This section determines the biaxial strain in the (100) plane at which the density of Co3Ni3Cu2 (Pmm2) equals 8.893 g/cm³ to within 0.020 g/cm³, using PET-OMat-S calculations in UPET. Within the present scheme, calculations are possible exclusively at -1, 0, +1 and +2 %.

The search begins at 0 %, where the value is 9.003 g/cm³.
The current value is too high. It is known that stretching a crystal usually lowers its density. The search therefore moves to +2 %, which yields 8.762 g/cm³.
A straight line through the last two runs reaches the target at about +0.9 %. The nearest available setting, +1 %, gives 8.884 g/cm³.
Since this is within the tolerance, the search terminates here, having required three runs.